Target: a volume per atom of 15.8 Å³, within 0.2 Å³, among 11 crystals of space group Pm-3n. Each candidate is calculated in turn using MACE-MPA-0 in MACE.

The table gives the known mean atomic mass for every candidate.

<table>
<tr><th>candidate</th><th>mean atomic mass (u)</th></tr>
<tr><td>Re3Ge</td><td>157.81</td></tr>
<tr><td>Ti3Au</td><td>85.14</td></tr>
<tr><td>TaNb3</td><td>114.92</td></tr>
<tr><td>V3Si</td><td>45.23</td></tr>
<tr><td>Ta3Rh</td><td>161.44</td></tr>
<tr><td>V3Ga</td><td>55.64</td></tr>
<tr><td>V3Pb</td><td>90.01</td></tr>
<tr><td>TiMo3</td><td>83.93</td></tr>
<tr><td>V3Ge</td><td>56.36</td></tr>
<tr><td>NiMo3</td><td>86.64</td></tr>
<tr><td>V3Sn</td><td>67.88</td></tr>
</table>

The choice is guided by earlier results for crystals of space group Pm-3n: where the mean atomic mass is higher, the volume per atom is mostly larger too.

Starting with V3Si, the calculated volume per atom is 12.7 Å³.

The last result is too low, so a crystal with a higher mean atomic mass comes next: TaNb3, at 114.92 u. It gives 18.7 Å³.

Drawing a straight line through the last two points gives a mean atomic mass of roughly 81.24 u. Nearest among the rest is TiMo3 (83.93 u), yielding 15.9 Å³.

The search ends with this crystal, which meets the target after three runs.